**NbNO (I4_1md): choosing the thickness of a film with (110) faces to reach a target band gap**

The question here is at which thickness of a film with (110) faces the band gap of NbNO (I4_1md) reaches 2.159 eV, within 0.010 eV. We answer it with LAK calculations in VASP 6.6.1. Before these calculations, the structures were relaxed with a different method, PBE. We can run the calculation at 5.6, 7, 8.4 and 9.7 Å, and at no other setting.

A first run at 5.6 Å yields 2.289 eV.

Because the first run already sat at the end of the range and came out too high, every remaining setting lies on one side of it. We therefore continued with 7 Å and obtained 2.221 eV.

The result moved toward the target without reaching it. Going further, to 8.4 Å, gives 2.154 eV.

The result lies within the tolerance, which completes the search after three runs.

The following table gathers the runs described so far, in the sequence in which they were made.

```
thickness (Å)	band gap (eV)
5.6	2.289
7	2.221
8.4	2.154
```